We search for the pressure that brings the minimum direct gap of ZnO (zinc blende) to 2.636 eV ± 0.009 eV, using HSE06@PBE in GPAW. The geometries come from a prior relaxation with PBEsol. Runs are restricted to 0, 3, 6, 9 and 12 GPa, with no intermediate settings possible.

Starting from 9 GPa gives 2.591 eV.

The value is too low, but a single point gives no direction. At 12 GPa the result is 2.631 eV. The tolerance is met, and the search concludes.